There are 9 crystals of space group I4_1/a that contain selenium to choose from. We want one with a band gap of 0.44 eV, give or take 0.02 eV. Each candidate is calculated in turn with PBEsol in GPAW. Earlier calculations give the formation energy of each candidate. The table lists them.

| candidate | formation energy (eV/atom) |
|---|---|
| CaSeO4 | -1.704 |
| HfSnSe4 | -0.698 |
| ZrHfSe4 | -1.079 |
| WAsSe4 | 0.048 |
| WPbSe4 | -0.170 |
| BiAsSe4 | 0.033 |
| CaWSe4 | -0.623 |
| CaMoSe4 | -0.643 |
| BaMoSe4 | -0.757 |

A rule of thumb guides the next pick. In earlier results for crystals of space group I4_1/a that contain selenium, those with a higher formation energy mostly have a smaller band gap.

We start with HfSnSe4. The result is 0.00 eV.

To bring the value up, we need a lower formation energy. BaMoSe4 has -0.757 eV/atom and gives 0.44 eV.

This is the crystal the search was looking for.